One candidate at a time, the band gap of 13 crystals that contain gallium is calculated with LDA in SIESTA until one lies within 0.030 eV of 0.182 eV. All calculations start from structures previously relaxed with PBE. Known in advance, the mean atomic mass of the candidates is shown below.

| candidate | structure | mean atomic mass (u) |
|---|---|---|
| AlGa2As3 | P3m1 | 65.20 |
| GaAuSe2 | I-42m | 106.16 |
| Ga4InP5 | R3m | 54.86 |
| ScGaN2 | P4/mmm | 35.67 |
| AlGa3InN5 | R3m | 42.10 |
| Mn2GaAu | P4/mmm | 94.14 |
| Y3GaN4 | R-3m | 49.06 |
| Ga4In3Sb4As3 | R3m | 95.37 |
| Al2Ga2Sb3As | Cm | 79.20 |
| TaNbGa2N4 | P3m1 | 58.67 |
| Ga5As2P3 | R3m | 59.14 |
| Al2GaIn3AsP5 | Cm | 58.16 |
| GaIn2BN4 | Cm | 45.78 |

Guiding the choice is a trend seen in earlier results for crystals that contain gallium, where a higher mean atomic mass mostly goes with a smaller band gap.

Starting with Mn2GaAu, the calculation gives 0.000 eV. Too low. Next comes Al2Ga2Sb3As, whose mean atomic mass is lower, at 79.20 u, and its result is 0.182 eV. With this result, the crystal sought has been found.